Screening crystals of space group Cm for a chosen band gap

Among 13 crystals of space group Cm, find one with a band gap of 2.864 eV (tolerance 0.100 eV). Calculations: RPBE in GPAW 26.7.0, one candidate per run. All structures had been relaxed with PBE before these runs. The table gives the mean atomic mass, known beforehand for all candidates.

| candidate | mean atomic mass (u) |
|---|---|
| Al3Ga2InN6 | 34.9 |
| GaAlN2 | 31.2 |
| Al2GaAsP2 | 43.4 |
| GaIn5Sb4P2 | 99.4 |
| Si3Ge5 | 55.9 |
| HfTi3O8 | 37.5 |
| Si2Ge | 42.9 |
| AlIn3O6 | 46.7 |
| K4P3Br3 | 48.9 |
| ZrSiSn2O8 | 40.4 |
| Si2Pb | 87.8 |
| Si2Sn | 58.3 |
| Ge3TeSeS | 76.1 |

For crystals of space group Cm, previous calculations show mean atomic mass and band gap mostly moving in opposite directions: a higher mean atomic mass, a smaller band gap. The choice follows from that.

First up: Si2Ge, giving 0.660 eV.

Fell short. Next, GaAlN2, whose mean atomic mass is lower at 31.2 u, gives 2.872 eV.

That is the one, so no further candidates need to be checked.